Calculations with PBEsol in VASP were used to find the pressure at which the lattice parameter a of Al2CoRu (P4/mmm) is 2.896 Å, within 0.002 Å. There are no runs outside 0, 3, 6 and 9 GPa, so intermediate settings cannot be checked.

A first run at 0 GPa yields 2.911 Å. The last value is too high, and pressure usually shortens the lattice parameters. The next setting is therefore 6 GPa, with a result of 2.883 Å. The last two runs, joined by a straight line, reach the target at roughly 3.2 GPa. At 3 GPa, the nearest possible setting, the result is 2.897 Å. This meets the target within the tolerance. Total: three runs.

The full list of runs, in order of execution:

```
pressure (GPa)  a (Å)
0               2.911
6               2.883
3               2.897
```